Finding the pressure that gives Ga2TeSe (P-6m2) a chosen volume per atom

I tried to determine the pressure at which Ga2TeSe (P-6m2) reaches a volume per atom of 26.9 Å³, allowing a deviation of 0.1 Å³. All runs were done with rVV10 in the unnamed plane-wave code. Only 0, 1, 2, 3 and 4 GPa could be used as settings in my runs.

For a starting point I chose 0 GPa. This gave 28.5 Å³. The value so far was too high. Since pressure lowers the volume per atom, I moved to 1 GPa, which gave 27.6 Å³.

A linear estimate from the last two runs put the target at about 1.8 GPa. I could not use that value exactly, so I ran 2 GPa instead and obtained 26.9 Å³. The run at 2 GPa gave 26.9 Å³, which is close enough to 26.9 Å³. In total I needed three runs.